The band gap of K2S3 (Cmc2_1) as a function of share of S replaced by Se

We seek the share of S replaced by Se that brings the band gap of K2S3 (Cmc2_1) to 1.00 eV. The tolerance is 0.03 eV. Calculations use PBE+D4 in CP2K. Before these calculations, all structures had been relaxed with PBEsol. Calculations are available only at 0, 33.3, 50, 83.3 and 100 %.

A first run at 100 % yields 0.67 eV. The search began at an end of the available settings. That result falls short of the target. The next candidate is 50 %, on the only side left. It yields 0.90 eV. A linear estimate from the last two runs gives about 28 %. We run at 33.3 %, the closest setting, and obtain 1.02 eV. The result lies within the tolerance. The search ends after three runs.